Protocol: selecting one of the crystals of two elements by its volume per atom

Which of 14 crystals of two elements has a volume per atom of 22.3 Å³, within 0.8 Å³? I calculate the volume per atom candidate by candidate with HSE06 in VASP.

I use the known mean atomic mass of each candidate, given in this table:

| candidate | mean atomic mass (u) |
|---|---|
| CaO (rock salt) | 28.04 |
| ZrS2 (CdI2 type) | 51.78 |
| LiF (rock salt) | 12.97 |
| AlIn (P6/mmm) | 70.90 |
| GaP (zinc blende) | 50.35 |
| BaTe (rock salt) | 132.47 |
| TlBi (rock salt) | 206.68 |
| MnI2 (CdI2 type) | 102.91 |
| GaSe (P6_3/mmc) | 74.35 |
| Na2Te (antifluorite) | 57.86 |
| SnTe (rock salt) | 123.16 |
| SnAs (rock salt) | 96.82 |
| InTe (rock salt) | 121.21 |
| PbS (CsCl type) | 119.63 |

For crystals of two elements, earlier results show the mean atomic mass and the volume per atom mostly rising together: a higher mean atomic mass, a larger volume per atom. I choose the candidates with this in mind.

My first calculation is for CaO. It gives 13.9 Å³. The value is below the target. I move to GaSe, whose mean atomic mass is higher (74.35 u), and obtain 24.6 Å³. The linear estimate points to a mean atomic mass of about 64.40 u. I take AlIn, whose mean atomic mass of 70.90 u is nearest among the remaining ones, and get 22.6 Å³. This crystal is the one I was looking for, so the search ends here.